**Finding the biaxial strain in the (001) plane that gives Zr4HfC2N3 (Cm) a target volume per atom**

Using UPET 0.3.1 at the PET-MAD-S 1.6 level, we searched for the biaxial strain in the (001) plane giving Zr4HfC2N3 (Cm) a volume per atom of 12.42 Å³, within 0.02 Å³. The settings open to us are limited to -2.4, -1.6, -0.8 and 0 %.

The first run, at −0.8 %, gives 12.27 Å³.
At this stage the value is too low. Given that stretching a crystal usually gives it more volume, the next setting is 0 %, at 12.42 Å³.
That falls within the tolerance, which ends the search after two runs.